This page records a search for the biaxial strain in the (010) plane that brings the density of NbBiTe4 (Imma) to 6.404 g/cm³ (tolerance 0.004 g/cm³), using optB88-vdW in CP2K 2026.2. The only settings available for runs are -1, -0.5, 0, +0.5 and +1 %.

Starting at 0 %, I get 6.384 g/cm³. The result so far is too low. Since stretching a crystal usually lowers its density, I moved to -1 %, which gives 6.425 g/cm³. From a linear estimate over the last two runs, the target should be near -0.49 %. The nearest setting I can use is -0.5 %: 6.406 g/cm³. This lies within the tolerance, which ends the search after three runs.